# Target elastic constant C11 among crystals that contain molybdenum

The question is which of 14 crystals that contain molybdenum reaches an elastic constant C11 of 384 GPa, within 9 GPa. I compute the candidates one by one with PET-MAD-S 1.6 in UPET 0.3.1. The mean nearest-neighbour distance of each candidate is known from earlier calculations and is listed below.

| candidate | structure | mean nearest-neighbour distance (Å) |
|---|---|---|
| Nb2Mo2CN3 | P3m1 | 2.178 |
| Hf2NbMoN4 | P-6m2 | 2.205 |
| Al2Mo | I4/mmm | 2.676 |
| NbRuMoC | P-6m2 | 2.289 |
| HfMoSiC | R3m | 2.289 |
| WMoN2 | P6_3/mmc | 2.157 |
| Pd3Mo | I4/mmm | 2.726 |
| ZrMoC2 | P4/mmm | 2.247 |
| TiAlMoC | P-3m1 | 2.272 |
| Ta2W2Mo | I4mm | 2.764 |
| Al10WMo | P312 | 2.731 |
| WMoC | P3m1 | 2.111 |
| NbPtMo2 | P4_2/mmc | 2.579 |
| Mo2SiP | P-6m2 | 2.457 |

Among crystals that contain molybdenum, those with a larger mean nearest-neighbour distance have mostly shown a lower elastic constant C11 in earlier results. I relied on this when selecting candidates.

My first calculation is for WMoN2 and gives 495 GPa. The result is too high. I move to a larger mean nearest-neighbour distance and try Mo2SiP (2.457 Å), which gives 364 GPa. Since the value is below the target, I choose HfMoSiC, whose mean nearest-neighbour distance is smaller at 2.289 Å. Its result is 301 GPa. Contrary to the rule of thumb, HfMoSiC took the value further from the target. The mean nearest-neighbour distance clearly does not decide everything, and I go on. To bring the value up, I pick Hf2NbMoN4, with a smaller mean nearest-neighbour distance (2.205 Å), and get 472 GPa. Drawing a straight line through the last two results, I expect the target at a mean nearest-neighbour distance of about 2.248 Å. ZrMoC2, with 2.247 Å, is nearest and gives 388 GPa. With this result, the search is complete. This is the crystal I was after.